Which crystal fits? A target minimum direct gap among crystals that contain selenium

We search 15 crystals that contain selenium for a minimum direct gap of 1.08 eV, within 0.05 eV. Each candidate needs its own calculation. These use PBE+D2 in ABINIT. The atomic positions and cells had already been relaxed with PBE+D3(BJ).

The table below lists the candidates with their known mean atomic mass.

```
candidate   structure  mean atomic mass (u)
Mo3Se2S4           P1                    64
Ga2TeSe           R3m                    87
Al3Se2S            Cm                    45
Al2TeSe           R3m                    65
ScAsTe2Se         R3m                    91
AsPTe2Se          R3m                    88
In3Se2S            Cm                    89
Al3Ga5Se8        P3m1                    66
MoSe2        P6_3/mmc                    85
Mo2TeSe3         P3m1                    93
Mo2SeS3          P3m1                    61
Ga3Se2S            Cm                    67
Mo2Te3Se         P3m1                   109
Na4SrSe2F2     P4/mmm                    42
Ga4TeSe2S        P3m1                    75
```

Among crystals that contain selenium, a higher mean atomic mass mostly goes with a smaller minimum direct gap. This is known from earlier results. It guides the choice of candidates.

We start with Ga4TeSe2S. The result is 0.59 eV.

The last result is too low. We therefore try Mo2SeS3, whose mean atomic mass of 61 u is lower. This gives 1.31 eV.

Draw a straight line through the last two points. It meets the target at a mean atomic mass of about 65 u. We take Al2TeSe, with 65 u, which gives 1.24 eV.

Too high. We move to a higher mean atomic mass and choose Ga3Se2S (67 u). The result is 1.04 eV.

The result is close enough to the target. This crystal is the answer.